The aim is to find, among 11 crystals of space group P-4m2, a crystal with a phonon-limited resistivity at 300 K of 38.85 μΩ cm, to within 1.00 μΩ cm. Each candidate is calculated in turn with PBEsol in the unnamed plane-wave code.

Earlier calculations give the Drude plasma energy of each candidate:

| candidate | Drude plasma energy (eV) |
|---|---|
| TaNbC2 | 5.650 |
| TiWC2 | 4.848 |
| Zr2AlSb3 | 3.661 |
| In2Au2SnSb | 6.011 |
| Zr2PdSb3 | 3.750 |
| In2Cu2SnSb | 6.567 |
| Zr2CuSb3 | 3.508 |
| In2Ni2SnSb | 4.839 |
| ZrTaC2 | 4.590 |
| TiTaC2 | 4.707 |
| Zr2GaSb3 | 3.812 |

Among crystals of space group P-4m2, a higher Drude plasma energy has mostly gone with a lower phonon-limited resistivity at 300 K in earlier results. This guides which candidate I try next.

The search begins with In2Cu2SnSb, with a phonon-limited resistivity at 300 K of 10.15 μΩ cm. The result is below the target. Next is Zr2PdSb3, whose Drude plasma energy is lower at 3.750 eV. It gives 39.21 μΩ cm. This is the crystal I was looking for, so the search ends here.